Search over thickness of a film with (110) faces for a target minimum direct gap in AlAs (zinc blende)

Using Quantum ESPRESSO 7.5 with PBEsol, we locate the thickness of a film with (110) faces at which AlAs (zinc blende) reaches a minimum direct gap of 0.534 eV to within 0.050 eV. The geometries stem from an earlier relaxation at the r2SCAN level. The available settings are limited to 6, 10, 14.1 and 18.1 Å.

The first run, at 14.1 Å, gives 1.352 eV. This is too high, and a single run does not show which way to go, so we add a run at 10 Å. It gives 1.267 eV.

A further step in the same direction, to 6 Å, gives 0.563 eV. This value is within the tolerance, which ends the search.

The following table collects every run from this section, in the order of execution.

| thickness (Å) | minimum direct gap (eV) |
|---|---|
| 14.1 | 1.352 |
| 10 | 1.267 |
| 6 | 0.563 |